## The pressure at which InAlSb2 (R3m) reaches a chosen band gap

At which pressure does the band gap of InAlSb2 (R3m) come to 0.31 eV, within 0.01 eV? This is determined here with PBE calculations carried out in CP2K 2026.2. It should be kept in mind that the runs are restricted to the settings 0, 0.5, 1, 1.5 and 2 GPa.

At 0 GPa, the first run gives a value of 0.17 eV.

The search began at one of the two extreme settings, and the value obtained there was too low. This leaves only the settings on a single side as options, and 1 GPa was run next. It gave 0.31 eV.

This result lies close enough to the target, so no further runs are needed.